Target: a volume per atom of 24.6 Å³ ± 0.1 Å³ for MgPbSe2 (I4/mcm). Setting varied: pressure. Method: MACE-MPA-0 in MACE. Runs are available only at 0, 1, 2 and 4 GPa.

A first calculation at 4 GPa yields 23.3 Å³.

Because pressure lowers the volume per atom, a value that is too low calls for a move toward 1 GPa. That run gives 24.6 Å³.

The value falls inside the tolerance, and the search ends here.